Among 9 films with (10-10) faces, the one with a surface energy of 2.162 J/m², within 0.080 J/m², was sought. The surface energy was calculated for one candidate at a time at the PBE level with GPAW 26.7.0. Values of the mean nearest-neighbour distance are available from earlier calculations for all candidates and are collected in the following table.

| candidate | crystal structure | film | mean nearest-neighbour distance (Å) |
|---|---|---|---|
| FeGe(10-10) | P6/mmm | 14.3 Å | 2.4486 |
| CrTe(10-10) | NiAs type | 14.3 Å | 2.8301 |
| CuSe(10-10) | NiAs type | 13.4 Å | 2.5608 |
| TaSiC2(10-10) | P6_3mc | 11.1 Å | 1.9311 |
| Ta2V3Si(10-10) | P6_3/mmc | 8.6 Å | 2.5390 |
| AlN(10-10) | wurtzite | 8.1 Å | 1.8360 |
| ZnTe(10-10) | wurtzite | 15.1 Å | 2.6299 |
| RbMnBr3(10-10) | P6_3/mmc | 13.2 Å | 2.8764 |
| NbC(10-10) | P6_3/mmc | 12.8 Å | 2.1169 |

Candidates were selected with the help of earlier results for films with (10-10) faces, which show that a larger mean nearest-neighbour distance mostly coincides with a lower surface energy. For CuSe(10-10), the first candidate, the surface energy was calculated as 0.410 J/m². The value being below the target, the next candidate was AlN(10-10), which has a smaller mean nearest-neighbour distance (1.8360 Å). It gave 2.115 J/m². This crystal is therefore the one that was sought, and the search was ended.